## Searching crystals that contain zinc for a wanted formation energy

Among 10 crystals that contain zinc, the aim is one with a formation energy of -0.24 eV/atom, within 0.03 eV/atom. Candidates are calculated one after another with rVV10 in VASP.

Earlier calculations already give the volume per atom of every candidate. They are listed below.

\begin{tabular}{lrr}
\hline
candidate & structure & volume per atom (Å³) \\
\hline
CdZnS2 & P-6m2 & 25.475 \\
ZnGeSe3 & R-3 & 23.820 \\
ZnFeO2 & P4mm & 11.026 \\
ZnPbTe2 & P3m1 & 37.650 \\
ZnPbS2 & P3m1 & 26.807 \\
ZnSnS2 & Pm & 25.933 \\
ZnS & wurtzite & 20.357 \\
ZnAl2P2I2 & R3m & 27.588 \\
ZnPbTeSe & R3m & 33.319 \\
ZnSnO2 & P4/nmm & 15.686 \\
\hline
\end{tabular}

For crystals that contain zinc, earlier results show a higher formation energy mostly in those with a larger volume per atom. The search follows this.

ZnPbS2 comes first. The calculation gives -0.62 eV/atom.

Since the value is too low, the next choice is ZnPbTeSe, whose volume per atom is larger at 33.319 Å³. The result is -0.29 eV/atom.

Below the target. ZnPbTe2 has a larger volume per atom, 37.650 Å³, and gives -0.26 eV/atom.

This crystal is the one being sought, so the search ends after three runs.